### Tuning the density of LiBi (P4/mmm) by share of Bi replaced by Mg

For LiBi (P4/mmm), which share of Bi replaced by Mg gives a density of 4.8 g/cm³ within 0.3 g/cm³? Calculations with PBEsol in SIESTA decide. Given: calculations can be carried out at 0, 50, 75 and 100 % and at no intermediate or further setting.

The first run is at 100 % and gives 1.3 g/cm³. Since the first run already sat at an end of the range and came out too low, every remaining candidate lies on one side of it. Next: 50 %. Result: 4.9 g/cm³.

The result lies within the tolerance around the target 4.8 g/cm³. The search stops after two runs. Exact value 4.8 g/cm³: at about 51.4 %, by interpolation between runs.